The question is at which shear strain between [1-100] and [11-20] the mean nearest-neighbour distance of SiC (wurtzite) reaches 1.8702 Å, within 0.0006 Å. I answered it with calculations using TM in VASP. Settings other than 0, +1.5, +3 and +4.5 % could not be run, so only those values are covered.

A first run at +4.5 % yields 1.8659 Å.

With the first run at the end of the range already too low, the search could only move one way. Running +3 % gave 1.8699 Å. That matches 1.8702 Å within tolerance, so the search is done.